Determination of the biaxial strain in the (0001) plane giving a set density for Ca2BrN (R-3m)

Task: find the biaxial strain in the (0001) plane at which Ca2BrN (R-3m) has a density of 3.70 g/cm³ (tolerance 0.01 g/cm³). Method: LDA, in CP2K 2026.2. Given: calculations can be carried out at 0, +0.75, +1.5 and +2.25 % and at no intermediate or further setting.

First result, at 0 %, is 3.75 g/cm³.

The value so far is too high. Since stretching a crystal usually lowers its density, the next setting is +0.75 %, on the side this indicates. It gives 3.70 g/cm³.

The target is 3.70 g/cm³, and this result is within the tolerance. Total: two runs.